To identify, among 12 crystals of space group P3m1, a crystal with a maximum zone-centre phonon frequency without LO shift of 590.3 cm⁻¹ to within 20.0 cm⁻¹, PBEsol calculations in the unnamed plane-wave code are carried out for one candidate after another. Previous calculations provide the bulk modulus for all of the candidates. These values are given below.

\begin{tabular}{lr}
\hline
candidate & bulk modulus (GPa) \\
\hline
Mg2ZnCdS4 & 62.19 \\
Ta3MoC2 & 274.12 \\
InCuAu2 & 122.29 \\
TaV2CN2 & 331.27 \\
Ga3AlN4 & 192.10 \\
VMoC & 261.53 \\
TaMoCO & 271.90 \\
ZrHfRuN3 & 296.50 \\
InCuSe2 & 59.51 \\
YGaInN3 & 182.08 \\
Zn3CdSe2S2 & 66.36 \\
Si5PbC6 & 191.60 \\
\hline
\end{tabular}

For crystals of space group P3m1, previous results indicate that the maximum zone-centre phonon frequency without LO shift tends to be higher when the bulk modulus is higher. This tendency informs which candidate is tried.

Starting with Zn3CdSe2S2, one obtains a maximum zone-centre phonon frequency without LO shift of 330.9 cm⁻¹. This is too low, so a crystal with a higher bulk modulus is taken next: YGaInN3, whose bulk modulus is 182.08 GPa. It gives 587.6 cm⁻¹. This crystal therefore meets the requirement, and the search is complete.